Screening of tin-doped crystals for a given change in volume per atom

Among 16 tin-doped crystals, one with a change in volume per atom of 1.26 % (tolerance 0.10 %) is sought. Candidates are calculated one by one using SevenNet-l3i5+D3(BJ) in SevenNet 0.13.0.

Starting point: distance to the site's neighbours per candidate, from earlier calculations.

```
candidate   crystal structure                                                              defect  mean distance to neighbours (Å)
InSe                      R3m                                          Sn-doped, cell of 28 atoms                            2.713
InS                  P6_3/mmc                                          Sn-doped, cell of 32 atoms                            2.639
BaMg2Bi2                P-3m1                                          Sn-doped, cell of 30 atoms                            2.889
ScAlO3                    R3c                                          Sn-doped, cell of 40 atoms                            2.062
MgZnO2                   P3m1                                          Sn-doped, cell of 48 atoms                            2.257
TiO2                 P4_2/mnm                                          Sn-doped, cell of 24 atoms                            2.061
TaInSe2S2                  Pm                                          Sn-doped, cell of 24 atoms                            2.643
Ga2AsP                    R3m                                          Sn-doped, cell of 28 atoms                            2.580
LiCoO2                   R-3m  Sn-doped, +2% biaxial strain in the (0001) plane, cell of 52 atoms                            2.068
Zn2CuAs2O8                P-1                                          Sn-doped, cell of 26 atoms                            1.990
Ga2O3                    R-3c                                          Sn-doped, cell of 40 atoms                            2.098
Ga3InSe2S2               P3m1                                          Sn-doped, cell of 32 atoms                            2.614
Al5As4P                 I-4m2                                          Sn-doped, cell of 50 atoms                            2.626
Sr2HfTiO6                I4/m                                          Sn-doped, cell of 40 atoms                            2.046
Ga3InS4                  P3m1                                          Sn-doped, cell of 32 atoms                            2.533
Al4AsP3                  Amm2                                          Sn-doped, cell of 48 atoms                            2.611
```

Among tin-doped crystals, a larger distance to the site's neighbours has mostly gone with a smaller change in volume per atom in earlier results, and the search uses this to choose the next candidate.

The search begins with Sn-doped Al4AsP3, for which the result is 1.65 %.

This is too high, so a crystal with a larger distance to the site's neighbours is next: Sn-doped InSe, with 2.713 Å. It gives −0.35 %.

Fitting a straight line to the last two results gives a distance to the site's neighbours near 2.631 Å. Sn-doped Al5As4P, with 2.626 Å, is closest among those left and returns 1.20 %.

The search ends here with this crystal. Total: three runs.